For CdSiAs2 (I-42d), the mean nearest-neighbour distance should come to 2.56 Å, within 0.01 Å, and the task is to find the share of As replaced by Sb that does this. Calculations are made with SevenNet-l3i5 in SevenNet 0.13.0. Runs are possible only at the following settings: 0, 25, 50, 75 and 100 %.

At 50 % the result is 2.54 Å. This is below the target. To see how the value responds, I run at 100 % as well and get 2.68 Å. Between 50 % and 100 % the value passes the target, so 75 % is next. It gives 2.56 Å. This meets the target of 2.56 Å within the tolerance, which ends the search.

The runs described so far are listed below in the order in which they were done.

| share replaced (%) | mean nearest-neighbour distance (Å) |
|---|---|
| 50 | 2.54 |
| 100 | 2.68 |
| 75 | 2.56 |